## Dependence of the ionisation energy of Be3HgSe2S2 (R3m) on thickness of a film with (11-20) faces

Calculations with PBEsol in Quantum ESPRESSO are used to find the thickness of a film with (11-20) faces at which the ionisation energy of Be3HgSe2S2 (R3m) is 5.27 eV, within 0.05 eV. The set of settings at which runs are possible is limited to 3.6, 5.5, 7.3 and 9.1 Å.

At 7.3 Å, the first calculation yields 5.59 eV. The first result lies above the target, but the direction in which to proceed cannot be inferred from one run. At 9.1 Å, the value is 5.30 eV. The target, 5.27 eV, is thus reached within the tolerance after two runs.